**Tuning the lattice parameter a of ZnAu2GeS4 (I-42m) by pressure**

The question is which pressure brings the lattice parameter a of ZnAu2GeS4 (I-42m) to 5.32 Å, within 0.01 Å. Each run uses SevenNet-l3i5+D3(BJ) in SevenNet 0.13.0. Available settings for runs: 0, 1.5, 3, 4.5 and 6 GPa, and none in between.

The first run, at 0 GPa, gives 5.38 Å.

The value so far is too high. Since pressure usually shortens the lattice parameters, the next run uses 1.5 GPa, which gives 5.32 Å. This is within tolerance of the target, 5.32 Å, and the search ends after two runs.